Search over strain along [0001] under uniaxial stress for the c-axis Drude plasma energy of ScTe (NiAs type)

Target: a c-axis Drude plasma energy of 4.16 eV for ScTe (NiAs type), within 0.02 eV. Setting varied: strain along [0001] under uniaxial stress. Method: r2SCAN in the unnamed code. The data set covers -2.4, -1.2, 0, +1.2 and +2.4 % and no other settings.

Run 1 is at 0 %. The result is 3.93 eV.

Too low. A single run gives no direction, so we try -1.2 %. The result is 4.02 eV.

By a straight line through the last two points, the target lies at about -3.1 %. Nearest setting: -2.4 %. Result: 4.15 eV.

This is close enough to 4.16 eV. The search is complete.